### Search for a target minimum direct gap among crystals that contain oxygen

The aim is to find, among 11 crystals that contain oxygen, one with a minimum direct gap of 1.96 eV within 0.20 eV. Candidates are calculated one after the other with PBEsol+D3 in GPAW. The crystal structures were relaxed beforehand with PBEsol.

The known mean atomic mass of the candidates is as follows.

| candidate | structure | mean atomic mass (u) |
|---|---|---|
| Cs2PbO3 | Cmc2_1 | 87 |
| SiO2 | P6_222 | 20 |
| CaZn3O4 | P3m1 | 38 |
| Ga2O3 | R-3c | 37 |
| MgZn3O4 | P3m1 | 36 |
| CdCO3 | R-3c | 34 |
| CdSO4 | Pmn2_1 | 35 |
| RbCuH2O2 | C2 | 31 |
| Mg2ZnCdO4 | Pm | 36 |
| RbLaSn2O6 | P4/mmm | 56 |
| MgCO3 | R-3c | 17 |

Since earlier results for crystals that contain oxygen mostly pair a higher mean atomic mass with a smaller minimum direct gap, the candidates are chosen accordingly.

The first candidate is Ga2O3, with a minimum direct gap of 2.94 eV. The value is too high, so we turn to RbLaSn2O6, whose mean atomic mass is higher at 56 u. Its result is 1.85 eV. The crystal matches the target value 1.96 eV within the tolerance, which ends the search.